# Locating the strain along [11-20] under uniaxial stress at which CaCd2P2 (P-3m1) attains a given volume per atom

To establish the strain along [11-20] under uniaxial stress that gives CaCd2P2 (P-3m1) a volume per atom of 22.92 Å³ (tolerance 0.01 Å³), a series of MACE-MPA-0 calculations was performed with MACE 0.3.16. Runs are available at -1.6, -0.8, 0, +0.8 and +1.6 % and at no other settings.

The first calculation, at 0 %, gave 22.99 Å³. It is known that stretching a crystal usually gives it more volume. With the current value too high, the search moved to -1.6 %, where the result was 22.85 Å³. A linear estimate based on the last two runs places the target near -0.80 %. We therefore calculated at -0.8 %, the closest available setting, and obtained 22.92 Å³. With this value inside the tolerance, the search was concluded.